Calculations with PBE in CP2K 2026.2, one candidate at a time, are used to find which of 9 crystals that contain ruthenium has a density of states at the Fermi level of 0.519 states/eV per atom, allowing 0.030 states/eV per atom. The table below lists the mean atomic mass of each candidate, which is already known.

| candidate | mean atomic mass (u) |
|---|---|
| Sr2ZrRuO6 (I4/m) | 46 |
| SrCaRuO4 (I4mm) | 42 |
| RuSi2 (fluorite) | 52 |
| RhRu (R-3m) | 102 |
| RhRu (P2/m) | 102 |
| BaCaRuO4 (I4mm) | 49 |
| Ta3Ru3SiGe2 (P-6) | 113 |
| RuWSi (P-62m) | 104 |
| CoRuSi2Ge2 (R-3m) | 60 |

Past results for crystals that contain ruthenium suggest that a higher mean atomic mass mostly comes with a higher density of states at the Fermi level. The search leans on that tendency when picking candidates.

The first candidate is RuWSi, and its density of states at the Fermi level comes out at 1.155 states/eV per atom. Being too high, the result points towards a lower mean atomic mass, so BaCaRuO4 is tried next. Its mean atomic mass is 49 u, and it yields 0.523 states/eV per atom. With that, the target of 0.519 states/eV per atom is met within the tolerance, and the search has found its crystal after two runs.